Here we search for the pressure that gives HfSn3O8 (I-42m) a lattice parameter a of 4.987 Å, within 0.003 Å, using PET-MAD-S 1.6 in UPET. Keep in mind that runs can be done at 0, 2.5, 5, 7.5 and 10 GPa and nowhere in between.

The search begins at 0 GPa, which gives 5.046 Å. The value is too high. Since pressure usually shortens the lattice parameters, the next setting to try is 5 GPa, which gives 5.015 Å. A straight line through the last two runs reaches the target at about 9.5 GPa. The nearest available setting is 10 GPa, which gives 4.986 Å. The result is within the tolerance, so no more runs are needed. The search took three runs.